## Screening of crystals of space group C2 for a specified minimum direct gap

The question is which of 14 crystals of space group C2 has a minimum direct gap of 6.20 eV, within 0.20 eV. The minimum direct gap is calculated with HSE06@PBE in GPAW 26.7.0, one candidate at a time. The crystal structures used in these calculations had previously been relaxed with PBE.

The candidates are listed below together with their known mean atomic masses.

```json
[
  {"candidate": "CdHgS2", "mean atomic mass (u)": 94.3},
  {"candidate": "LuYTa2O8", "mean atomic mass (u)": 62.8},
  {"candidate": "LiTaNbAgO6", "mean atomic mass (u)": 48.5},
  {"candidate": "Ge6Te3Se2S", "mean atomic mass (u)": 84.0},
  {"candidate": "ZrSiGe2O8", "mean atomic mass (u)": 32.7},
  {"candidate": "Si2SnSe6", "mean atomic mass (u)": 72.1},
  {"candidate": "Si3SnO8", "mean atomic mass (u)": 27.6},
  {"candidate": "Zn2GeP2I2", "mean atomic mass (u)": 74.2},
  {"candidate": "Zn2GeP2Cl2", "mean atomic mass (u)": 48.0},
  {"candidate": "Y2TaNbO8", "mean atomic mass (u)": 48.3},
  {"candidate": "Zn2GeP2Br2", "mean atomic mass (u)": 60.7},
  {"candidate": "Al7As4P3", "mean atomic mass (u)": 41.5},
  {"candidate": "HfSi3O8", "mean atomic mass (u)": 32.6},
  {"candidate": "Si4GeSnO12", "mean atomic mass (u)": 27.5}
]
```

Among crystals of space group C2, a higher mean atomic mass has in earlier results mostly gone with a smaller minimum direct gap, which served as a guide in choosing the next candidate. Starting with LiTaNbAgO6, the calculation gives a minimum direct gap of 4.67 eV. The value being too low, the search turns to ZrSiGe2O8, which has a lower mean atomic mass (32.7 u). Its calculated value is 6.17 eV. Its result meets the target of 6.20 eV within the tolerance, which identifies it as the crystal sought.